Finding the biaxial strain in the (001) plane that gives Eu2AuPt (Heusler) the wanted volume per atom

We seek the biaxial strain in the (001) plane at which Eu2AuPt (Heusler) attains a volume per atom of 23.293 Å³ to within 0.030 Å³, determining it through PBEsol calculations in VASP 6.6.1. Only the settings -1.2, 0, +1.2 and +2.4 % are accessible to the calculations, which restricts the comparison to these points.

The search begins at 0 %, where the result is 22.842 Å³. The result so far was too low, and since stretching a crystal usually gives it more volume, the next run used +1.2 %, which gave 23.054 Å³. A straight line through the last two runs reaches the target at about +2.6 %, and the nearest available setting, +2.4 %, gives 23.275 Å³. Since this meets the target of 23.293 Å³ within the tolerance, the search ended here, having required three runs in all.